Which of 11 crystals of space group C2/m has a band gap of 3.2 eV, within 0.1 eV? The band gap was calculated with r2SCAN in VASP, one candidate at a time. For reference, here is the mean nearest-neighbour distance of every candidate, taken from previous calculations.

```
candidate	mean nearest-neighbour distance (Å)
NaPSe2	2.44
ZrHfN2	2.24
LiO	1.73
Sr2PtTeO6	2.05
LaScO3	2.11
Ti3SiO8	1.85
Ga2PN	1.90
Sc4Te3Se	2.83
Al3Cu3Ru4	2.51
CaZrAl8	2.73
Y2Sc3InN6	2.30
```

The choice is guided by earlier results for crystals of space group C2/m. In these, crystals with a larger mean nearest-neighbour distance mostly have a smaller band gap. First in line is ZrHfN2. Its band gap is 0.0 eV. The value falls short, which points to a crystal with a smaller mean nearest-neighbour distance. Next is LiO (1.73 Å), giving 3.2 eV. So this is the crystal we were after, and no further candidates need checking.